Target: electron affinity of 3.39 eV (tolerance 0.06 eV). Candidates: 12 films that contain lead. Method: LDA, SIESTA, one candidate per run. The calculations use structures previously relaxed with PBEsol. Table: band gap per candidate, from earlier calculations.

| candidate | crystal structure | film | band gap (eV) |
|---|---|---|---|
| Sn4PbSe5(100) | I4/mmm | 8.5 Å | 0.7 |
| Pb2SeS(110) | P4/mmm | 6.0 Å | 1.3 |
| Pb5Te2S3(11-20) | R-3m | 4.3 Å | 1.4 |
| PbTe(001) | rock salt | 9.6 Å | 0.8 |
| CdPb2SeS2(10-10) | P-3m1 | 3.6 Å | 0.3 |
| Pb5SeS4(010) | Immm | 8.9 Å | 0.8 |
| CsPbBr3(010) | Pnma | 9.1 Å | 3.1 |
| WPbS4(001) | I4_1/a | 7.8 Å | 0.8 |
| Ba2PbO4(001) | I4/mmm | 6.6 Å | 1.7 |
| HfPbO3(001) | Pnma | 11.6 Å | 2.1 |
| Pb2TeS(11-20) | R-3m | 8.7 Å | 1.0 |
| SnPbSeS(11-20) | R3m | 6.3 Å | 0.3 |

Trend used for selection, valid for films that contain lead: a larger band gap usually goes with a smaller electron affinity, according to earlier results. Pb2TeS(11-20) is calculated first. Result: 3.83 eV. This is too high, so a crystal with a larger band gap is next: Pb5Te2S3(11-20), with 1.4 eV. It gives 3.42 eV. This is the crystal being searched for, and the search ends.